The target is an ionisation energy of 5.07 eV ± 0.01 eV for GaInAsP (R3m). The thickness of a film with (11-20) faces is varied and each setting is evaluated with PBEsol+D3(BJ) in SIESTA. The calculations used structures relaxed at the PBE level. Calculations are available only at the following settings: 6.2, 8.3, 10.4 and 12.4 Å.

The search starts at 6.2 Å, giving 5.09 eV. With the first result, obtained at the end of the range, exceeding the target, the remaining candidates all lie on one side. 8.3 Å follows and yields 5.06 eV. This lies within the tolerance, and the search ends.